Goal: among 13 sheets that contain bismuth, one with an electron affinity of 4.975 eV, within 0.050 eV. The electron affinity is calculated per candidate with PBE+D3(BJ) in GPAW.

The table below lists the mean nearest-neighbour distance of each candidate from earlier calculations.

```
candidate                     form  mean nearest-neighbour distance (Å)
BiSbTe2S                  2 layers                                 2.93
Bi2Se2S       parallel, Se over Se                                 2.87
ScBiS3                single layer                                 2.54
NbBiSe2S2             single layer                                 2.52
BiI3                      3 layers                                 3.09
Ta2GaBiSe8            single layer                                 2.54
Bi3SbTe3Se3               2 layers                                 2.92
Bi4AsTe4Cl                2 layers                                 3.02
BiSbI6                    2 layers                                 3.04
Bi4Te3Se3                 2 layers                                 2.96
Bi2Sb2Te3Se3              2 layers                                 2.93
InBiTeSe2             single layer                                 2.87
Bi2TeSe2      parallel, Se over Se                                 2.94
```

Earlier results for sheets that contain bismuth show that those with a larger mean nearest-neighbour distance mostly have a smaller electron affinity. This guides the choice of the next candidate. We start with Bi4Te3Se3 and obtain an electron affinity of 4.703 eV. The result falls short of the target. We pick a crystal with a smaller mean nearest-neighbour distance, Bi2Se2S at 2.87 Å, and obtain 4.991 eV. The search ends with this crystal, which meets the target after two runs.